Take 10 crystals of three elements. We look for a maximum zone-centre phonon frequency without LO shift of 665.18 cm⁻¹, with a tolerance of 20.00 cm⁻¹. We calculate one crystal after another with PET-MAD-S 1.6 in UPET 0.3.1. Earlier calculations already give the volume per atom for each candidate. The table shows them.

\begin{tabular}{lr}
\hline
candidate & volume per atom (Å³) \\
\hline
Ta3Si5Ge (C2) & 14.518 \\
Si9GeSn6 (R3m) & 25.532 \\
TaMoAs3 (C2/m) & 18.502 \\
In4AsP3 (Pmm2) & 26.378 \\
CdHg3Se4 (P-43m) & 29.553 \\
GaIn4Sb5 (Cm) & 33.696 \\
TlAuAs2 (P4/mmm) & 23.189 \\
TiWC (P3m1) & 12.447 \\
ZrTaN2 (P-6) & 12.112 \\
Ti3VSi8 (Amm2) & 13.735 \\
\hline
\end{tabular}

Earlier results for crystals of three elements show a trend. Those with a larger volume per atom mostly have a lower maximum zone-centre phonon frequency without LO shift. We use this to guide the choice.

We start with ZrTaN2. The result is 708.52 cm⁻¹. Above target. We go to Ti3VSi8, with its larger volume per atom of 13.735 Å³, and get 478.33 cm⁻¹. Fit a line through the two latest results. It suggests a volume per atom of roughly 12.418 Å³. Among the rest, TiWC is closest with 12.447 Å³. That gives 671.07 cm⁻¹. That result falls inside the tolerance. The search ends here with this crystal, after three runs.